This section determines the share of Ge replaced by Zr at which Si3Ge3N8 (R-3m) has a lattice parameter a of 5.78 Å, within 0.01 Å, using PET-OMat-S in UPET 0.3.1. At present, runs can be set up at 0, 33.3, 66.7 and 100 % only.

A first run at 66.7 % results in 5.90 Å. This is above the target, and one run does not show which way to go, so a second run is made at 0 %. It gives 5.67 Å. Drawing a straight line through the last two results puts the target near 32 %, so the next run is at 33.3 %. It gives 5.78 Å. The target of 5.78 Å is met within the tolerance, and no further runs are needed.